Target electron affinity of ZnHg3Te2Se2 (Cm): determination of the thickness of a film with (010) faces

Target: an electron affinity of 4.417 eV for ZnHg3Te2Se2 (Cm), within 0.040 eV, set by thickness of a film with (010) faces. Runs use r2SCAN+rVV10 in the unnamed plane-wave code. Structures had been relaxed with PBEsol before these calculations. Calculations are available only at 4.4, 6.6, 8.7 and 10.9 Å.

A first run at 6.6 Å yields 4.154 eV. Since the result is too low and the direction is not yet known, a second run at 10.9 Å follows, giving 4.441 eV. The target 4.417 eV is met within the tolerance, which ends the search after two runs.